For FeNiB2 (Pmn2_1), the question is which strain along [100] under uniaxial stress gives a transverse strain of 0.66 %, within 0.07 %. Calculations with CHGNet 0.3.0, run in the chgnet package, are used to answer it. The runs were limited to -1.5, -0.75, +0.75 and +1.5 %, and any answer has to be chosen from among these settings.

We begin at +1.5 %, where the calculation gives −0.66 %. The value so far is too low. Since a crystal that is stretched in one direction usually shrinks across it, the next setting to try is −0.75 %, which gives 0.33 %.

The last two results, joined by a straight line, reach the target at about −1.50 %. Taking the nearest available setting, −1.5 %, gives 0.64 %. This meets the target within the tolerance, and the search stops after three runs.

Each run mentioned above appears in the table below, listed in the order of execution.

\begin{tabular}{lr}
\hline
strain (\%) & transverse strain (\%) \\
\hline
1.5 & -0.66 \\
-0.75 & 0.33 \\
-1.5 & 0.64 \\
\hline
\end{tabular}